Worked example: choosing from crystals that contain lithium by minimum direct gap

Worked exercise: from a list of 12 crystals that contain lithium, identify one with a minimum direct gap of 4.75 eV, give or take 0.20 eV. The calculations use LDA in ABINIT 10.8.3 and are done one by one. The table below gives the formation energy of each candidate, taken from earlier calculations.

| candidate | structure | formation energy (eV/atom) |
|---|---|---|
| LiBS2 | P3m1 | −0.665 |
| CsLiO | P6_3/mmc | −1.493 |
| LiAlH2CO5 | Imma | −2.157 |
| RbLiO | P6_3/mmc | −1.538 |
| LiBr | CsCl type | −1.549 |
| LiAlC2O6 | R-3 | −2.277 |
| Li2TaNbO6 | R3 | −2.994 |
| LiCl | CsCl type | −1.759 |
| LiBeAs | P4/nmm | −0.521 |
| Li2TaSbO6 | R3 | −2.518 |
| Li2ZrMoO6 | R-3 | −2.772 |
| LiCl | zinc blende | −2.003 |

Earlier results for crystals that contain lithium show that those with a higher formation energy mostly have a smaller minimum direct gap. We use this to guide the choice. Starting with LiBr, the calculation gives 3.58 eV. The target has not been reached, and so the next choice is LiAlH2CO5, with a lower formation energy (−2.157 eV/atom). This gives 5.21 eV. Drawing a straight line through the two most recent results, we expect the target near a formation energy of −1.985 eV/atom. The closest remaining candidate is LiCl (zinc blende), at −2.003 eV/atom, which yields 5.91 eV. This result for LiCl (zinc blende) runs against the rule of thumb, showing that other things besides the formation energy matter. The search continues. Since the value is too high, we choose LiCl (CsCl type), with a higher formation energy of −1.759 eV/atom, and obtain 4.81 eV. This is the crystal we were looking for, so the search ends here.